Here is our question. At which pressure does the lattice parameter a of Zr3ZnCu2 (Fd-3m) reach 11.572 Å, within 0.010 Å? We answer it with PET-MAD-S 1.6 calculations in UPET. Keep in mind that only a few settings are available. They are 0, 3, 6 and 9 GPa.

First we try 6 GPa. We obtain 11.655 Å. The current value is too high. Here the physics helps, since pressure usually shortens the lattice parameters. The next setting is therefore 9 GPa. It gives 11.566 Å. That is what we wanted. The target of 11.572 Å is reached within the tolerance, and the search ends after two runs. If we interpolate between the runs, we can go one step further. Exactly 11.572 Å would be reached near 8.80 GPa.